Using PBE in VASP, we search for the biaxial strain in the (110) plane at which the band gap of YClO (P4/nmm) lies within 0.02 eV of 4.83 eV. Only the settings 0, +1.5, +3 and +4.5 % are open to calculation, so the search proceeds over this list alone.

Starting at 0 %, we find 5.12 eV. With the first setting taken from one end of the range, the value it gives is too high, and so the search can only continue in one direction. Moving on to +3 %, we obtain 4.84 eV. That is close enough to 4.83 eV to meet the tolerance, and the search is therefore finished.